This experiment searches 11 films with (001) faces that contain nickel for a maximum atomic spin moment of 2.88 μB, allowing 0.08 μB either way. Each candidate is calculated separately with PBE, using Quantum ESPRESSO 7.5.

The density of states near the Fermi level of each candidate is known from earlier calculations and is listed in the table below.

```
candidate,crystal structure,film,DOS within 0.2 eV of the Fermi level (states/eV per atom)
Fe2Ni(001),I4/mmm,5.6 Å,1.0
FeCo2Ni2Mo(001),–,"12 Å, Mo at the surface",1.2
MgNiO2(001),–,"8 Å, Mg at the surface",0.1
FeCo2Ni2Ru(001),–,"12 Å, Ru at the surface",1.2
Ni2Pt3(001),–,"10 Å, Ni at the surface",1.5
Ni3Pd2(001),Immm,20.3 Å,1.7
MnNi2Ge2(001),Cmcm,9.9 Å,0.6
NiPd(001),Pmmn,21.6 Å,1.7
Ni2Ag3(001),–,"10 Å, Ni at the surface",1.7
ZnNiO2(001),–,"8 Å, Zn at the surface",0.1
NiO(001),–,"8 Å, Ni at the surface",0.6
```

For films with (001) faces that contain nickel, earlier results suggest that the density of states near the Fermi level and the maximum atomic spin moment mostly move in opposite directions. Candidates with a higher density of states near the Fermi level are therefore expected to have a smaller maximum atomic spin moment.

Candidate 1 is FeCo2Ni2Mo(001), giving 2.78 μB. The result lies below the target, which points to a lower density of states near the Fermi level. The next candidate is MnNi2Ge2(001), with 0.6 states/eV per atom, and it gives 3.22 μB. The value is too high. We move to a higher density of states near the Fermi level and take Fe2Ni(001) (1.0 states/eV per atom), which gives 2.84 μB. The result matches the target of 2.88 μB within the tolerance, and this crystal is the one sought. The search ends after three runs.